Task: among 11 crystals that contain selenium, find one with an effective hole mass of 0.14 mₑ, within 0.01 mₑ. Method: PBEsol. Program: SIESTA 5.4.2. One candidate per run. Table: minimum direct gap for each candidate, from earlier calculations.

| candidate | structure | minimum direct gap (eV) |
|---|---|---|
| Mg2Hg3SeS4 | R3m | 0.485 |
| NbAu3Se4 | P-43m | 1.076 |
| In4SeC2S | I-4 | 0.526 |
| Cd5Te3Se2 | I-4m2 | 0.559 |
| MgZnSe2 | Cm | 1.984 |
| ZnCu2SiSe3S | P1 | 0.985 |
| Mg3Cd2Te2Se3 | R3m | 0.640 |
| Sr4SeS3 | Pm-3m | 2.364 |
| NaMg2AlSe4 | I-42m | 2.435 |
| Mg4Ta2Se9 | P-3c1 | 0.449 |
| NbAu3Te3Se | R3m | 1.325 |

For crystals that contain selenium, earlier results link minimum direct gap and effective hole mass. A larger minimum direct gap mostly comes with a larger effective hole mass. The choice below follows this.

1. First candidate: MgZnSe2. Its effective hole mass comes out at 0.38 mₑ.
2. The result is too high. Next is a crystal with a smaller minimum direct gap: Cd5Te3Se2, with 0.559 eV. It gives 0.14 mₑ.

It matches 0.14 mₑ within the tolerance. The search ends with this crystal.